Which of 9 crystals of space group Amm2 has a minimum direct gap of 4.733 eV, within 0.060 eV, is determined by calculating the minimum direct gap for one candidate at a time with G0W0@PBE in ABINIT 10.8.3. The calculations were performed on structures relaxed in advance with PBE.

Known values of mean atomic mass for all candidates are given in the following table.

| candidate | mean atomic mass (u) |
|---|---|
| TiGeO3 | 34 |
| SrTiO3 | 37 |
| BaTiO3 | 47 |
| KLiAu2S2 | 84 |
| CaTiO3 | 27 |
| GeSnO3 | 48 |
| PbTiO3 | 61 |
| KNbO3 | 36 |
| SrZrO3 | 45 |

A trend is known from earlier results for crystals of space group Amm2: a higher mean atomic mass mostly goes with a smaller minimum direct gap. It is applied here to guide the choice. The minimum direct gap of GeSnO3, taken first, comes out as 3.342 eV. As the last value lies below the target, CaTiO3, with a lower mean atomic mass of 27 u, follows. It yields 4.762 eV. The search is concluded after two runs. The candidate CaTiO3 gives 4.762 eV, which meets the target of 4.733 eV.